This search targets a volume per atom of 21.58 Å³, within 0.02 Å³, for Al3InP4 (P-43m), varying the biaxial strain in the (001) plane. All runs use PBEsol in VASP 6.6.1. Calculations are available only at the following settings: -0.5, 0, +0.5 and +1 %.

A first calculation at -0.5 % gives 21.46 Å³. It is known that stretching a crystal usually gives it more volume. As the value was too low, the search moved to +0.5 %, and the result was 21.67 Å³. From a straight line through the two latest runs, the target lies at about +0.07 %. The nearest setting available is 0 %. It gives 21.57 Å³. The result agrees with the target of 21.58 Å³ within the tolerance, so no further runs were made.